Finding the share of P replaced by As that gives Ga2In4Sb3P3 (C2) the wanted lattice parameter c

We want to know at what share of P replaced by As the lattice parameter c of Ga2In4Sb3P3 (C2) comes to 6.18 Å, give or take 0.01 Å. To find out, we run PET-MAD-S 1.6 in UPET 0.3.1. You can pick from 0, 33.3, 66.7 and 100 %, and no other settings are possible for the runs.

Starting at 33.3 %, we obtain 6.10 Å.

Too low so far. To see which way the value moves, we try 0 % and get 6.07 Å.

The result moved the wrong way, so we turn around and run at 100 %. This gives 6.18 Å.

The result lies within the tolerance, which completes the search.